### Choosing the strain along [001] under uniaxial stress at which TiTaC2 (C2/m) attains a required mean nearest-neighbour distance

At which strain along [001] under uniaxial stress does the mean nearest-neighbour distance of TiTaC2 (C2/m) reach 2.1723 Å, to within 0.0008 Å? Calculations with PET-OMAD-S in UPET are used to find out. A run may be requested at 0, +0.75, +1.5 and +2.25 %, but not at any other setting.

Starting at 0 %, we obtain 2.1562 Å. As things stand the result is too low. We know that stretching a crystal usually moves its atoms apart, and this points towards +1.5 %. That setting gives 2.1667 Å. A straight line through the last two runs reaches the target at about +2.30 %. The nearest available setting is +2.25 %, which gives 2.1728 Å. That is close enough to the target to count, and the search ends here.